### Volume per atom of W5Si3 (I4/mcm) as a function of strain along [001] under uniaxial stress

The aim is to find the strain along [001] under uniaxial stress at which the volume per atom of W5Si3 (I4/mcm) equals 14.143 Å³ to within 0.010 Å³. Calculations were performed with LDA in SIESTA. The computed settings are restricted to -1, 0, +1 and +2 %.

At 0 %, the first calculation yields 14.009 Å³. The value obtained so far is too low, and stretching a crystal usually gives it more volume. The search therefore moved to +2 %, where the result is 14.143 Å³. The deviation from the target of 14.143 Å³ is within the tolerance, and the search ends after two runs.